Our goal is an ionisation energy of 5.9 eV, within 0.1 eV, among 9 films that contain oxygen. We run r2SCAN in the unnamed plane-wave code on one candidate at a time.

Earlier calculations give the band gap for each of the candidates, as listed below.

```
candidate         crystal structure    film  band gap (eV)
Cs2O(11-20)                    R-3m  10.3 Å           1.11
LiNbO3(001)                    C2/c   4.9 Å           3.43
AlInO3(10-10)              P6_3/mmc   8.5 Å           1.97
In2O3(0001)                    R-3c   7.3 Å           2.12
Li2TaSbO6(11-20)                R-3   7.8 Å           2.78
NiMoO4(110)                    Cmcm  14.1 Å           1.17
Lu4S5O(100)                      C2  14.7 Å           2.91
Na3BiO4(100)                  I-42m  13.1 Å           1.17
Sr2ZrSnO6(100)               P4/mbm   8.7 Å           2.91
```

We can use a trend from earlier results here. For films that contain oxygen, those with a larger band gap mostly also have a higher ionisation energy.

We start with In2O3(0001), which gives 6.7 eV. The value is above the target, so we go to a smaller band gap. AlInO3(10-10), with 1.97 eV, gives 5.9 eV. Its value is close enough to 5.9 eV, which makes it the crystal we wanted. The search took two runs.